Finding the share of Zr replaced by Pt that gives ZrS2 (CdI2 type) a chosen density

The aim is to find the share of Zr replaced by Pt at which ZrS2 (CdI2 type) has a density of 5.266 g/cm³, within 0.200 g/cm³. The runs use r2SCAN+D3(BJ) in VASP. The possible settings are 0, 33.3, 66.7 and 100 %. Values between them were not calculated.

The first run is made at 100 %. The result is 7.750 g/cm³.
A result that is too high at an extreme setting leaves settings on one side only. The search therefore continued with 66.7 %. This run gave 5.941 g/cm³.
The last run came closer without reaching the target. The search continues to 33.3 %. This yields 4.813 g/cm³.
The results for 33.3 % and 66.7 % lie on either side of the target of 5.266 g/cm³. These two settings are neighbours, so no setting between them is available. Neither result is within the tolerance. The nearer one is 33.3 %, at 4.813 g/cm³. A straight line between them gives about 47 %.